Which of 12 crystals that contain molybdenum has a density of 5.002 g/cm³, within 0.300 g/cm³? This is found by calculations with PBEsol in VASP 6.6.1, one candidate at a time.

Known values of mean atomic mass are given for all candidates in the following table.

```
candidate    structure  mean atomic mass (u)
Ba2SrTiMoO8        R3m                  48.8
RuMoN2          P4/mmm                  56.3
TiCo3Ru3Mo        P4mm                  78.0
Zr2CrMo5N8        P2/m                  51.6
TaWMo             Fmm2                 153.6
W2MoSi5Ge           Cm                  75.2
MoGe2           P6_222                  80.4
TaWMo6              Pm                 117.6
MoS3              Imma                  48.0
Nb2Mo3          I4/mmm                  94.7
WMo3              Cmmm                 117.9
Zn7Mo            Fm-3m                  69.2
```

It has been found for crystals that contain molybdenum that, where the mean atomic mass is higher, the density is mostly higher as well. This guides the search.

A first calculation is made for Zn7Mo. It gives 8.126 g/cm³.

Too high a value is found. Next comes MoS3, whose mean atomic mass is lower, at 48.0 u. The result is 4.291 g/cm³.

The target is placed at a mean atomic mass of about 51.9 u by a straight line. The nearest candidate left is Zr2CrMo5N8, with 51.6 u. It gives 8.508 g/cm³.

This is too high. So a crystal with a lower mean atomic mass is taken next: Ba2SrTiMoO8, with 48.8 u. It gives 5.052 g/cm³.

With this crystal, the search is complete after four runs.